This search covers 11 crystals that contain bismuth. The goal is a minimum direct gap of 3.86 eV within 0.10 eV, and we calculate candidates one at a time using G0W0@PBE in VASP. For the structures, we relied on a prior relaxation with PBEsol.

We already have the mean atomic mass for all candidates, as listed below.

| candidate | structure | mean atomic mass (u) |
|---|---|---|
| NaBiF6 | Fm-3m | 43 |
| Ca2BiI | P3m1 | 104 |
| Li2NbBiO6 | R3 | 41 |
| AlBiO4 | I-4 | 50 |
| ScBiO3 | cubic perovskite | 60 |
| MgTiBi2O6 | R-3 | 59 |
| NbBiO4 | Cmmm | 61 |
| NaBiS2 | R-3m | 74 |
| YBiH2O4 | Pm | 45 |
| NbFeBi | half-Heusler | 119 |
| BiF3 | ReO3 type | 66 |

Earlier results for crystals that contain bismuth show that those with a higher mean atomic mass mostly have a smaller minimum direct gap, which helps choose where to look next.

1. The first candidate is NaBiS2, and its minimum direct gap comes out as 2.29 eV.
2. That is too low, so a crystal with a lower mean atomic mass is next: AlBiO4, whose mean atomic mass is 50 u. It gives 3.89 eV.

That fits the target of 3.86 eV, so this crystal is the answer.